This entry tracks a search over biaxial strain in the (0001) plane for Nb2PbO6 (R3). The target is a strain normal to the plane of 0.17 % within 0.01 %, and each run uses PBE in Quantum ESPRESSO. Only -1, -0.5, +0.5 and +1 % are available as settings for the runs.

A first run is made at -0.5 % and gives 0.07 %.
With the value too low and the fact that a crystal that is stretched in a plane usually gets thinner across it, -1 % is the next setting to run. It yields 0.17 %.
That is within tolerance, so the search stops here.